I search for the biaxial strain in the (0001) plane that gives W2N (P-31m) a strain normal to the plane of 1.4 %, within 0.3 %. The runs use optB88-vdW in SIESTA. I can run the calculations at -2, -1, +1 and +2 % and at no other settings.

Starting at +1 %, I get a value of −1.4 %.

At this point the result is too low, and a crystal that is stretched in a plane usually gets thinner across it. That points to −2 %, and the run there gives 3.6 %.

The linear estimate from the last two runs puts the target at about −0.7 %. At −1 %, the closest setting I can use, the value is 1.4 %.

That result is close enough to 1.4 %, and the search ends after three runs.